**Selecting from films that contain silicon by work function**

The question here is which of 15 films that contain silicon has a work function of 4.989 eV, within 0.070 eV. The work function was calculated with PBE in the unnamed code, for one candidate at a time.

Earlier calculations give the mean nearest-neighbour distance of every candidate. These values are collected in the table below.

```
candidate             crystal structure                     film  mean nearest-neighbour distance (Å)
Hf3TiSi4(100)                         –  14 Å, Ti at the surface                               2.5582
WMoSi2Ge2(010)                       Cm                    8.2 Å                               2.5943
TaSi2(0001)                      P6_222                   13.2 Å                               2.5899
Zr3VRu3Si2(10-10)                 P-62m                   22.9 Å                               2.5983
Y2AlSi2(100)                       Immm                   10.2 Å                               2.6846
CrCo2Si(110)                    Heusler                    4.0 Å                               2.3680
MnAlNiSi(110)                     F-43m                    4.0 Å                               2.4226
V2Ni5Mo3Si5(110)                      –   10 Å, V at the surface                               2.3693
CoNiSi3Ge(11-20)                    R3m                    7.7 Å                               2.3413
Co2NiSi6(100)                      Immm                    7.6 Å                               2.3202
Co3PdIr3Si3Ge2(100)                   –  14 Å, Pd at the surface                               2.3696
Zr2Ni5Pd5Si5Ge3(100)                  –   8 Å, Zr at the surface                               2.3938
TiSi(010)                             –   8 Å, Ti at the surface                               2.6342
W2Si3Ge(010)                       Amm2                    4.6 Å                               2.5699
CaSiGe(11-20)                       R3m                    7.8 Å                               2.6057
```

For films that contain silicon, earlier results indicate that the work function is mostly smaller where the mean nearest-neighbour distance is larger. The choice of candidates follows this trend.

The first candidate is WMoSi2Ge2(010), whose work function comes out as 4.767 eV.

This is too low, so the next candidate should have a smaller mean nearest-neighbour distance. We chose Hf3TiSi4(100), with a mean nearest-neighbour distance of 2.5582 Å, which gives 3.104 eV.

The result for Hf3TiSi4(100) moved away from the target, against the rule of thumb, so the mean nearest-neighbour distance is not all that matters here. The search continues nonetheless. Since the result is too low, we moved to a smaller mean nearest-neighbour distance and calculated Co2NiSi6(100) (2.3202 Å), obtaining 4.994 eV.

The search is complete: this is the crystal being looked for.